We look for the strain along [100] under uniaxial stress at which the transverse strain of Y2ScAlGaN5 (Cm) reaches −0.36 % within 0.04 %, and answer this with PBEsol calculations in VASP. Only the settings -1.5, -0.75, +0.75 and +1.5 % are open to calculation.

A first calculation at −0.75 % gives 0.19 %. So far the result is too high, and a crystal that is stretched in one direction usually shrinks across it. The search therefore continues with +0.75 % and obtains −0.18 %. Drawing a straight line through the last two results, we expect the target at about +1.48 %. The nearest setting, +1.5 %, yields −0.35 %. With this value inside the tolerance, no further run is needed.